To find the share of P replaced by As that gives AlP (wurtzite) a lattice parameter c of 6.421 Å (within 0.010 Å), I ran a series of PBE calculations in VASP. Runs can be set up at 0, 16.7, 66.7, 83.3 and 100 %, but not at any setting other than these.

At 0 % the result is 6.379 Å. The first run used a setting at one end of the range, and its value came out too low. That leaves only the settings on one side, so the next run uses 66.7 %. It gives 6.554 Å.

From a straight line through the two most recent results, the target should be at about 16 %. The run at 16.7 %, as close as possible to that, gives 6.422 Å. That counts as a match for the target, and the search is finished after three runs.

The full list of runs, in the order they were carried out, is below.

| share replaced (%) | c (Å) |
|---|---|
| 0 | 6.379 |
| 66.7 | 6.554 |
| 16.7 | 6.422 |